Our goal was a mean nearest-neighbour distance of 2.461 Å, within 0.001 Å, for CoPt3Ge4 (Pm). The question was which biaxial strain in the (010) plane gave this, and we found out by calculation with PBE in VASP. We restricted ourselves to -1.6, -0.8, 0, +0.8 and +1.6 %, because no calculations could be carried out at any other setting.

As a starting point we chose 0 %. The result was 2.454 Å. We were too low at this stage. Since stretching a crystal usually moves its atoms apart, we moved to +0.8 %, on the side that should correct this. That run gave 2.458 Å.

A linear estimate from the last two runs put the target near +1.40 %. We used +1.6 %, the closest setting we could take, and obtained 2.461 Å. This met the target of 2.461 Å within the tolerance, so we stopped.

The table below lists all the runs described above, in the order in which they were made.

```
strain (%)  mean nearest-neighbour distance (Å)
0                                         2.454
0.8                                       2.458
1.6                                       2.461
```